On finding a specified formation energy among crystals of space group P2_1/c

The target is a formation energy of −1.1747 eV/atom, with a tolerance of 0.1000 eV/atom, and the candidates are 10 crystals of space group P2_1/c. Their formation energy is calculated individually with SevenNet-l3i5 in SevenNet 0.13.0.

Earlier calculations provide the mean nearest-neighbour distance for all candidates. These values are collected below.

```
candidate  mean nearest-neighbour distance (Å)
CdCoSb4                                  2.599
CdNiSb4                                  2.631
GeTe2O6                                  1.913
CdP4                                     2.296
Bi2O3                                    2.191
ScTaO4                                   2.007
SnSiO4                                   1.831
Na2ZnSe2                                 2.646
HfGeO4                                   1.939
YTaO4                                    2.029
```

The selection relies on a trend found earlier for crystals of space group P2_1/c: a larger mean nearest-neighbour distance mostly accompanies a higher formation energy. Starting with YTaO4, one obtains −3.1929 eV/atom. Too low a result calls for a larger mean nearest-neighbour distance. The candidate CdCoSb4, at 2.599 Å, gives −0.0694 eV/atom. This is too high, so a crystal with a smaller mean nearest-neighbour distance is taken next: CdP4, with a mean nearest-neighbour distance of 2.296 Å. It gives −0.0929 eV/atom. The value lies above the target. Choosing a smaller mean nearest-neighbour distance, the next candidate is Bi2O3 at 2.191 Å, giving −1.2172 eV/atom. At −1.2172 eV/atom, the value for Bi2O3 lies within the tolerance, which concludes the search after four runs.